There are 13 point defects in crystals that contain oxygen to choose from. We want a change in volume per atom of 7.37 %, with a tolerance of 0.10 %. GPAW computes one candidate at a time with PBEsol. From earlier calculations we have the following distances to the site's neighbours.

\begin{tabular}{lrrr}
\hline
candidate & crystal structure & defect & mean distance to neighbours (Å) \\
\hline
CdCuO2 & P3m1 & 25\% Fe & 1.989 \\
ScAlCu2O4 & P2/m & 25\% Cd & 2.114 \\
KScO2 & R-3m & 25\% Hf & 2.128 \\
Ge3SnO8 & Cmmm & F-doped, cell of 24 atoms & 2.109 \\
MgZn3O4 & P3m1 & Al-doped, −2\% biaxial strain in the (0001) plane, cell of 32 atoms & 1.811 \\
NaSn2BiO6 & R3 & Sb-doped, cell of 30 atoms & 2.065 \\
RuWO5 & Amm2 & 20\% N, +0.75\% biaxial strain in the (100) plane & 1.881 \\
W3MoO12 & P4mm & Ta-doped, cell of 32 atoms & 1.927 \\
CdO & rock salt & P-doped, cell of 32 atoms & 2.507 \\
Y2Ti2O7 & Fd-3m & Se-doped, cell of 44 atoms & 2.609 \\
TiGe3O8 & Cmmm & N-doped, cell of 24 atoms & 1.941 \\
ZrHfO4 & P2\_1/m & 12.5\% F & 2.223 \\
NbAlPb2O6 & P4/mmm & 16.7\% F & 1.987 \\
\hline
\end{tabular}

The choice rests on earlier results for point defects in crystals that contain oxygen. There, a larger distance to the site's neighbours mostly comes with a larger change in volume per atom.

First candidate: N-doped TiGe3O8, with a change in volume per atom of 0.83 %. This is too low. So a crystal with a larger distance to the site's neighbours comes next. That is Se-doped Y2Ti2O7, with a distance to the site's neighbours of 2.609 Å. It gives 7.41 %. This crystal fits. The search is complete after two runs.